## AlGa2Ag3O6 (C2/m): finding the strain along [001] under uniaxial stress that gives the wanted mean nearest-neighbour distance

At what strain along [001] under uniaxial stress does AlGa2Ag3O6 (C2/m) get a mean nearest-neighbour distance of 1.978 Å, within 0.001 Å? Calculations with PBEsol in the unnamed plane-wave code answer that. Keep in mind that calculations could only be done for -1, 0, +1 and +2 %.

A first run at 0 % yields 1.976 Å. Here the physics helps: stretching a crystal usually moves its atoms apart. With the current value too low, the search moves to +1 %, giving 1.979 Å. That is within tolerance of the target, so the search stops here.